# Finding a target elastic constant C12 among crystals of space group P4/mmm that contain germanium

Which of 12 crystals of space group P4/mmm that contain germanium has an elastic constant C12 of 85.00 GPa, within 5.00 GPa? The elastic constant C12 was calculated with SevenNet-l3i5 in SevenNet, one candidate at a time. Previous calculations already provide the volume per atom for all candidates. They are collected in the table.

```
candidate  volume per atom (Å³)
GeSnSe2                    25.5
Mg4GeSn                    24.2
GePbSeS                    25.5
FeGe2                      14.6
Ni5GeAs                    12.3
Al2Ni9Ge                   11.3
Ca6SiGeO2                  21.2
Sr6SiGeO2                  26.2
ZrHfGe2O6                  14.0
CoNi3Ge8                   15.2
GeSnTe2                    30.2
GeSnS2                     22.7
```

Earlier data on crystals of space group P4/mmm that contain germanium point the way here. Those with a larger volume per atom mostly show a lower elastic constant C12.

A first calculation for Sr6SiGeO2 yields an elastic constant C12 of 21.09 GPa. The value falls short, which points to a crystal with a smaller volume per atom. Next is CoNi3Ge8 (15.2 Å³), giving 88.04 GPa. This crystal is the one we were looking for, so the search stops here.